# Dependence of the density of Si5GeN8 (I-4) on the biaxial strain in the (110) plane

The question here is which biaxial strain in the (110) plane gives Si5GeN8 (I-4) a density of 3.877 g/cm³, within 0.010 g/cm³. It is answered by a series of PET-OMAD-S+D3(BJ) calculations in UPET 0.3.1. Calculations are available only at the settings 0, +1, +2 and +3 %.

A first calculation at 0 % gives a value of 3.956 g/cm³. It is established that stretching a crystal usually lowers its density. Since the value so far is too high, the search moved to +1 %, where the calculation gave 3.901 g/cm³. The value moved toward the target without reaching it. Continuing in the same direction, a run at +2 % gives 3.849 g/cm³. Between the neighbouring settings +1 % and +2 %, the result passes the target of 3.877 g/cm³, but neither setting gives a value within the tolerance. The closest result, 3.901 g/cm³, belongs to +1 %. A linear estimate between the two puts the target at about +1.5 %.

The complete sequence of runs is shown in the table that follows, from first to last.

```
strain (%)  density (g/cm³)
0                     3.956
1                     3.901
2                     3.849
```